This section describes a search for the strain along [11-20] under uniaxial stress at which the calculated band gap of ScInN2 (R3m) equals 1.37 eV within 0.01 eV. All runs used vdW-DF-C09 as implemented in SIESTA. The structures employed here were taken from earlier relaxations performed with PBEsol. Runs are available at 0, +0.75, +1.5 and +2.25 % and at no other settings.

We began at +2.25 %, which yields 1.26 eV. An undershoot at the very first run, which used the outermost setting, leaves a single direction open. Moving one step in that direction, to +1.5 %, gives 1.30 eV.

The last two values, joined by a straight line, point to about +0.19 %. Since 0 % is the closest available setting, it was used next and gives 1.37 eV. As this falls within the tolerance, the search stops, having taken three runs in total.